We are looking for a crystal among 11 crystals that contain selenium whose formation energy is -0.9447 eV/atom, to within 0.0400 eV/atom. Each candidate is calculated with PBE+D3(BJ) in the unnamed code, one after the other.

For each candidate, the volume per atom is known from previous calculations, as listed below.

| candidate | volume per atom (Å³) |
|---|---|
| Al3Tl3TeSe5 (Cm) | 28.42 |
| VMo3Se2S6 (Pm) | 17.60 |
| Sn2Se3S (P3m1) | 24.80 |
| TaNbWSe4S2 (Cm) | 19.90 |
| Hf3Se5S (Cm) | 23.90 |
| TaMo3Se2S6 (Imm2) | 18.20 |
| Ge4TeSeS6 (Pm) | 20.87 |
| Ti2V2SeS7 (P3m1) | 17.35 |
| WMo3Se12 (P4) | 27.34 |
| Ga2Cu2Se3S (P3m1) | 20.78 |
| FeSe2 (Pnnm) | 16.09 |

Among crystals that contain selenium, a larger volume per atom has mostly gone together with a higher formation energy in earlier results. That trend helps decide which candidate to try next.

We started with WMo3Se12, which gives -0.0970 eV/atom. Since the value is too high, we picked TaMo3Se2S6, which has a smaller volume per atom of 18.20 Å³. The result is -0.9750 eV/atom. This crystal meets the target within the tolerance, so no further candidates were needed after two runs.